Which of 10 crystals of space group Immm has a Debye temperature of 425 K, within 10 K? I calculated the Debye temperature with PET-OMat-S in UPET, one candidate at a time. I started from the known mean atomic mass of each candidate:

| candidate | mean atomic mass (u) |
|---|---|
| CaMg3H8 | 10.09 |
| Hf2TaC3 | 95.66 |
| PdW2B2 | 99.14 |
| VPt2 | 147.03 |
| Ag2Mo | 103.90 |
| Ru2MoSi6 | 51.84 |
| MnNi5PtRu | 80.57 |
| Lu2Se3 | 117.37 |
| Co2NiPd2Si10 | 44.68 |
| Hf2NiRu | 129.19 |

Earlier results for crystals of space group Immm show that those with a higher mean atomic mass mostly have a lower Debye temperature, and I used this to guide my choice. First up is Hf2TaC3, with a Debye temperature of 538 K. That is too high, so next comes a crystal with a higher mean atomic mass: Hf2NiRu, with 129.19 u. It gives 266 K. A linear estimate points to a mean atomic mass of roughly 109.59 u. Among the remaining crystals, Ag2Mo is closest at 103.90 u, and its result is 246 K. That step with Ag2Mo took me further from the target, which shows that the mean atomic mass is not everything. The search goes on. Since the value is too low, I chose PdW2B2, with a mean atomic mass of 99.14 u, which is lower. The result is 427 K. This is the crystal I was looking for, and the search ends after four runs.